The aim here is to find the biaxial strain in the (100) plane at which Ti2NiIrSi2 (Pmn2_1) attains a volume per atom of 13.182 Å³, to within 0.040 Å³. The volume per atom is computed with PBEsol in VASP 6.6.1. It should be kept in mind that the calculations were restricted to -3, -1.5, 0, +1.5 and +3 %.

The first run, at 0 %, gives 13.610 Å³.

The current value is too high, and the physics offers a clear guide here: stretching a crystal usually gives it more volume. Following this, the search turns to -3 %, where the value is 13.201 Å³.

This meets the target of 13.182 Å³ within the tolerance, which concludes the search after two runs.